The task is to find, among 11 crystals of space group Pmmn, one with a formation energy of -0.6379 eV/atom within 0.1000 eV/atom. Each candidate is calculated in turn with LDA in GPAW. Already available for every candidate is its mean atomic mass:

| candidate | mean atomic mass (u) |
|---|---|
| ZrTiO4 | 34 |
| ScInN2 | 47 |
| Pb2SeS | 131 |
| ZrTiSi4 | 42 |
| Nb2O5 | 38 |
| InAu3 | 176 |
| CoRh | 81 |
| ZrGeO4 | 38 |
| MgSn | 72 |
| Nb2S5 | 49 |
| Ta2O5 | 63 |

Since earlier results for crystals of space group Pmmn mostly pair a higher mean atomic mass with a higher formation energy, this trend directs the search.

Candidate one, Nb2O5, has a formation energy of -3.0574 eV/atom.

Below the target: a higher mean atomic mass is needed, and Pb2SeS, at 131 u, gives -0.5621 eV/atom.

This is the crystal that was looked for, so the search ends here.